Goal: find the pressure at which the lattice parameter a of Al2GaAs3 (Imm2) reaches 3.9271 Å, within 0.0050 Å. We run PET-OMAD-S+D3(BJ) calculations in UPET. The setup allows runs at 0, 1.5, 3, 4.5 and 6 GPa and at no other settings.

The run at 0 GPa gives 3.9745 Å.

The value so far is too high. Since pressure usually shortens the lattice parameters, the next run moves to 1.5 GPa, which gives 3.9477 Å.

We fit a straight line to the last two runs, which hits the target near 2.7 GPa. The run at 3 GPa, closest to that, gives 3.9237 Å.

That is within the tolerance. The search takes three runs in total.